The question is at which share of N replaced by P the lattice parameter b of MgZnSi2N4 (P2_1) reaches 5.6432 Å, within 0.0600 Å. Calculations with PBE in the unnamed plane-wave code answer it. Runs are available only at the following settings: 0, 37.5, 62.5, 75 and 100 %.

Starting at 75 % gives a value of 5.9085 Å.

This is too high. One run does not show which way to go. A second run at 37.5 % gives 5.3593 Å.

Drawing a straight line through the last two results gives about 57 %. The closest setting available is 62.5 %. It yields 5.6434 Å.

This value counts as a match for the target of 5.6432 Å. The search ends here.